The task is to tune the pressure for PH20C20S12O4F6 (P-1) until its volume per atom is 9.514 Å³, give or take 0.100 Å³. Each run is an r2SCAN+D3(BJ) calculation in the unnamed code. The setting is limited to a fixed set. It can take 0, 1.5, 3 and 6 GPa, and nothing in between.

At 0 GPa, the first run gives 11.697 Å³.

So far the value is too high. Physics helps here: pressure lowers the volume per atom. The next run therefore uses 3 GPa and gives 10.191 Å³.

That moved toward the target but did not reach it. We continue to 6 GPa, which gives 9.456 Å³.

The tolerance is met, and no further run is needed.

Between the runs, an interpolation puts exactly 9.514 Å³ at about 5.76 GPa.